The aim was to find, among 13 films that contain gallium, a crystal whose electron affinity is 3.591 eV to within 0.050 eV. Each candidate was calculated separately using PBEsol in SIESTA. The table below gives the band gap of the candidates, taken from earlier calculations.

| candidate | crystal structure | film | band gap (eV) |
|---|---|---|---|
| Ga2Se3(010) | Cc | 5.8 Å | 1.39 |
| Ga3Sb2As(110) | Cmc2_1 | 4.1 Å | 1.62 |
| GaIn2P3(11-20) | P3m1 | 4.1 Å | 1.83 |
| Ga3AsP2(010) | Imm2 | 17.5 Å | 0.84 |
| GaAlP2(010) | Pmc2_1 | 13.3 Å | 1.56 |
| ScGaN2(11-20) | P3m1 | 6.7 Å | 2.12 |
| LiGaO2(001) | I4_1/amd | 6.4 Å | 1.11 |
| AlGaSbP(11-20) | P3m1 | 16.4 Å | 0.43 |
| Sc3GaIn2N6(010) | C2/m | 9.6 Å | 0.69 |
| GaSb(110) | – | 9 Å, Sb at the surface | 0.66 |
| Ga2SbAs(11-20) | R3m | 6.3 Å | 0.00 |
| GaP(110) | – | 10 Å, P at the surface | 0.88 |
| Al2Ga3P5(11-20) | R3m | 7.7 Å | 1.16 |

Among films that contain gallium, a larger band gap has generally gone together with a smaller electron affinity in earlier results. The selection here is guided accordingly.

The first candidate is GaSb(110), with a calculated electron affinity of 3.892 eV. The value is too high. Moving to a larger band gap, the next candidate was Ga3AsP2(010), with 0.84 eV, and it gave 4.195 eV. For Ga3AsP2(010), the outcome departed from the target instead of approaching it, indicating that the band gap is only a rough guide. Since the result is above the target, I chose a crystal with a larger band gap, namely Ga2Se3(010) (1.39 eV), which gave 4.076 eV. That is too high, so the next candidate should have a larger band gap: GaIn2P3(11-20), at 1.83 eV. It gave 3.538 eV. A linear estimate from the last two points places the target near a band gap of 1.79 eV. The closest remaining candidate is Ga3Sb2As(110), at 1.62 eV, which yielded 3.598 eV. The result agrees with 3.591 eV, which identifies this crystal as the one sought.